## Strain along [100] under uniaxial stress as a control on the density of WMoC (Pnc2)

This search targets a density of 13.01 g/cm³, within 0.01 g/cm³, for WMoC (Pnc2). The variable is the strain along [100] under uniaxial stress, and r2SCAN calculations in GPAW supply each value. We restrict the runs to 0, +1, +2 and +3 %, and no intermediate settings are computed.

Starting at +1 %, we find 12.96 g/cm³.
The search now has a value that is too low. Because stretching a crystal usually lowers its density, it turns to 0 %, and this run produces 13.01 g/cm³.
This is within the tolerance of the target value, so the search ends.